**Screening crystals that contain chromium for a given minimum direct gap**

The question is which of 9 crystals that contain chromium has a minimum direct gap within 0.040 eV of 0.432 eV. Calculations with PBE in GPAW are made for one candidate after another. The formation energy of each candidate is known from earlier calculations. The following table lists these values.

```
candidate           formation energy (eV/atom)
CrCoO3 (R3c)                           −1.4648
CrAgMoBiO8 (I-4)                       −1.5275
CrFeO3 (R3c)                           −1.5994
CrWO6 (Cmm2)                           −1.7802
K3Cr2AgO8 (P-3m1)                      −1.7776
CrSi2 (P6_422)                         −0.3444
MgCr2O4 (I4_1/amd)                     −2.2173
CrMoTeO9 (Amm2)                        −1.2359
ZnCr2O4 (I4_1/amd)                     −1.8629
```

Earlier results for crystals that contain chromium point to a relation between formation energy and minimum direct gap. A higher formation energy mostly comes with a smaller minimum direct gap. The search is guided by this relation.

1. The first candidate is ZnCr2O4. Its minimum direct gap comes out as 1.349 eV.
2. Since the result is too high, CrCoO3 is chosen next for its higher formation energy of −1.4648 eV/atom. It yields 0.459 eV.

This crystal is therefore the one that was sought.